Which of the crystals that contain manganese reaches the wanted shear modulus

Among 12 crystals that contain manganese, the one with a shear modulus of 54 GPa, within 2 GPa, was sought by calculating one candidate after another with PBE in the unnamed code.

The following table gathers the volume per atom of the candidates, taken from earlier calculations.

| candidate | structure | volume per atom (Å³) |
|---|---|---|
| MnPd2Sb | Pm-3m | 17.194 |
| MnHgO3 | cubic perovskite | 10.992 |
| BaMnBiP | I4/mmm | 27.556 |
| MnPtF6 | R-3 | 14.555 |
| Mn2NiO3 | P-3m1 | 10.246 |
| V2MnCdO7 | C2 | 13.623 |
| MnFeCo6 | Fm-3m | 11.090 |
| MnTe2 | Fd-3m | 27.125 |
| MnAlCoSi | F-43m | 11.200 |
| Mn2AlGa | Pmmm | 13.310 |
| Mn2Pd | P-3m1 | 14.751 |
| K2MgMnF6 | C2/m | 14.436 |

Earlier results for crystals that contain manganese show that those with a larger volume per atom mostly have a lower shear modulus, and this guided the choice of candidates.

For MnTe2, the first candidate, the calculated shear modulus is 13 GPa.

Since the result lies below the target, the next candidate has a smaller volume per atom. It is Mn2Pd, at 14.751 Å³, and it gives 53 GPa.

That matches 54 GPa within the tolerance, so this crystal is the one being looked for.